A search over pressure for a target band gap in KLaHf2O6 (Fm-3m)

Aim of this experiment: find the pressure that brings the band gap of KLaHf2O6 (Fm-3m) to 2.68 eV (tolerance 0.01 eV). Method: PBE, as implemented in VASP. Each run must use one of the settings 0, 3, 6, 9 and 12 GPa. Other settings are not available.

We start at 9 GPa and obtain 2.81 eV. That is too high. With one run we cannot tell which way to go, so a second run is made at 3 GPa. It gives 2.68 eV. Since this value is within the tolerance, we stop here, after two runs.